Which biaxial strain in the (0001) plane puts the Fermi velocity of Al2AsP (R-3m) at 7.208 ×10⁵ m/s, within 0.050 ×10⁵ m/s? Calculations with PBE in the unnamed code settle it. Runs are only available at -1, 0, +1 and +2 %.

Starting at 0 %: 7.067 ×10⁵ m/s. Too low, but one run can't show which way to move. A second run at +1 %: 6.798 ×10⁵ m/s. Wrong direction, so next is -1 % on the other side: 7.327 ×10⁵ m/s. -1 % and 0 % sit next to each other and their results straddle 7.208 ×10⁵ m/s, but both fall outside the tolerance. The nearer one is -1 %, at 7.327 ×10⁵ m/s. A linear estimate between them gives roughly -0.5 %.